# A target formation energy among crystals that contain zirconium

We have 10 crystals that contain zirconium. We want one whose formation energy is -1.41 eV/atom, give or take 0.05 eV/atom. Candidates are calculated one by one with PET-MAD-S 1.6 in UPET.

Earlier calculations give the mean nearest-neighbour distance of each candidate. They are listed below.

```
candidate   structure  mean nearest-neighbour distance (Å)
ZrTi             Pmmn                                3.044
Zr2CdHgS6         R32                                2.496
ZrGa2Cu        P4/nmm                                2.660
Zr2CN            Imma                                2.318
ZrNb5N6           R32                                2.207
Zr2Nb3C2N3       I4mm                                2.216
Zr2SiC           Pmmn                                2.384
Zr2CN          P4/mmm                                2.326
BaZrSb6          C2/m                                2.955
ZrRuSi           Ima2                                2.577
```

In crystals that contain zirconium, mean nearest-neighbour distance and formation energy mostly move together. Those with a larger mean nearest-neighbour distance tend to have a higher formation energy. We choose with this in mind. The first candidate is Zr2Nb3C2N3. Its formation energy comes out at -1.22 eV/atom. That is too high. So we pick a crystal with a smaller mean nearest-neighbour distance: ZrNb5N6, whose mean nearest-neighbour distance is 2.207 Å. It gives -1.44 eV/atom. This crystal meets the target of -1.41 eV/atom. The search is complete.